**Screening films that contain vanadium for a prescribed ionisation energy**

To identify which of 15 films that contain vanadium has an ionisation energy of 6.6 eV within 0.2 eV, we compute the ionisation energy of individual candidates sequentially with PBEsol in the unnamed plane-wave code. For each candidate, the band gap has been determined in earlier calculations. These values are collected below.

| candidate | crystal structure | film | band gap (eV) |
|---|---|---|---|
| Li2VO2F(110) | C2/m | 7.9 Å | 0.47 |
| VTl2CS(11-20) | P-6m2 | 3.5 Å | 0.33 |
| Mg2V2O7(110) | C2/m | 5.0 Å | 2.78 |
| CsVBr3(11-20) | P6_3/mmc | 7.5 Å | 0.31 |
| V2CuO6(100) | P-1 | 6.9 Å | 0.44 |
| BiVO4(101) | I4_1/a | 4.7 Å | 3.07 |
| MgVO3(010) | Cmcm | 15.2 Å | 0.65 |
| VTlO3(010) | Pbcm | 5.5 Å | 3.10 |
| HfVO4(001) | P2_1/c | 5.1 Å | 0.32 |
| Ca2VN3(001) | C2/c | 5.7 Å | 1.57 |
| Na3VO4(100) | I-42m | 5.0 Å | 2.83 |
| V2O5(100) | Pmmn | 8.8 Å | 1.47 |
| ScVO4(001) | I4_1/a | 5.3 Å | 2.96 |
| V2Mn2O7(110) | C2/m | 10.0 Å | 0.43 |
| Li2VAlO4(100) | Pmmn | 8.1 Å | 0.17 |

Among films that contain vanadium, previous calculations indicate that a larger band gap generally accompanies a higher ionisation energy, and the selection is made accordingly.

The first candidate is HfVO4(001), with a calculated ionisation energy of 4.5 eV.

This result is too low, so a crystal with a larger band gap is chosen next: Ca2VN3(001), with a band gap of 1.57 eV. It gives 4.3 eV.

For Ca2VN3(001), the value departed from the target against expectation, so the band gap alone does not determine the outcome. The search proceeds nonetheless. With the result too low, BiVO4(101) is selected for its larger band gap (3.07 eV). Its calculated value is 6.6 eV.

This crystal is therefore the one sought, and the search ends after three runs.